# Among crystals of space group Cm, one with the right effective hole mass

Which of 10 crystals of space group Cm has an effective hole mass of 1.30 mₑ, within 0.06 mₑ? To find out, the effective hole mass is calculated with r2SCAN in VASP 6.6.1, one candidate at a time. Before these calculations, the crystal structures were relaxed with PBEsol.

Earlier calculations give the band gap of each candidate, as listed below.

| candidate | band gap (eV) |
|---|---|
| Hf3TeSe4S | 0.44 |
| Si3Ge3SnC | 0.38 |
| Sc3Al2GaN6 | 2.98 |
| LaScTaNbO8 | 3.55 |
| Si9Ge | 0.76 |
| ScAl2InN4 | 2.56 |
| AlGa2Sb2As | 0.49 |
| Al2Ga4SbAs5 | 0.60 |
| Al2GaPN2 | 0.39 |
| Sc6AlInN8 | 0.89 |

Within crystals of space group Cm, earlier results link a larger band gap to a larger effective hole mass in most cases. That link steers the choice. The first candidate is Sc3Al2GaN6, with an effective hole mass of 1.54 mₑ. Since the result is too high, the search turns to ScAl2InN4, whose band gap is smaller at 2.56 eV. Its result is 1.32 mₑ. That is close enough to the target to end the search, after two runs, with this crystal.